For SnC (zinc blende), I searched for the thickness of a hydrogen-capped film with (110) faces that gives a band gap of 2.05 eV, within 0.06 eV. The runs used r2SCAN in VASP 6.6.1. The crystal structures had been relaxed beforehand with PBEsol, a different method from the one used here. The runs are limited to 3.6, 5.3, 7.1 and 8.9 Å.

At 5.3 Å, the first result is 2.58 eV. The value is above the target. With a single run the direction is unclear, so I tried 8.9 Å. That gives 2.07 eV. This is close enough to 2.05 eV. The search ends after two runs.